### A worked example: biaxial strain in the (0001) plane and the volume per atom of Al3AsP2 (P3m1)

Here we search for one setting. What biaxial strain in the (0001) plane brings the volume per atom of Al3AsP2 (P3m1) to 21.082 Å³? We accept any result within 0.050 Å³. The runs use tblite with GFN1-xTB. The answer must come from the settings we can actually run. Those are -3.6, -2.4, -1.2 and 0 %, and only those.

We start at 0 %. The result is 21.453 Å³.

Physics tells us that stretching a crystal usually gives it more volume. The value is too high, so we step to −2.4 %. The result is 20.727 Å³.

Draw a straight line through the last two runs. It reaches the target at about −1.2 %. The nearest available setting is −1.2 %. It gives 21.090 Å³.

The result lies within the tolerance. The search is over after three runs.